Locating the thickness of a film with (110) faces at which InAlN2 (I-42d) reached the desired mean nearest-neighbour distance

Calculations with PET-MAD-S 1.6 in UPET were made to find at which thickness of a film with (110) faces the mean nearest-neighbour distance of InAlN2 (I-42d) would come to 1.917 Å, with a tolerance of 0.002 Å. Only the settings 5, 6.6, 8.3 and 10 Å were open to calculation.

The search began at 8.3 Å, where the value came out at 1.912 Å. As the result lay below the target and the direction was not yet known, a second run was made at 10 Å. This gave 1.918 Å. With this value inside the tolerance, the search was complete after two runs.